## Which biaxial strain in the (001) plane gives Si3GeO8 (C2) the effective hole mass we want?

I want the effective hole mass of Si3GeO8 (C2) to come to 2.467 mₑ, within 0.004 mₑ, and I search for the biaxial strain in the (001) plane that achieves this with PBE calculations in Quantum ESPRESSO. For this exercise, runs are possible at -2.25, -1.5, -0.75 and 0 % only.

At 0 %, the first result is 2.400 mₑ. Too low on the first run, at a setting that cannot be pushed further: so the remaining candidates all lie on one side. The next run uses −0.75 % and gives 2.433 mₑ.

I fit a straight line to the last two runs and read off about −1.52 %. The run at −1.5 %, the nearest available setting, gives 2.466 mₑ. This meets the target of 2.467 mₑ within the tolerance, and the search stops.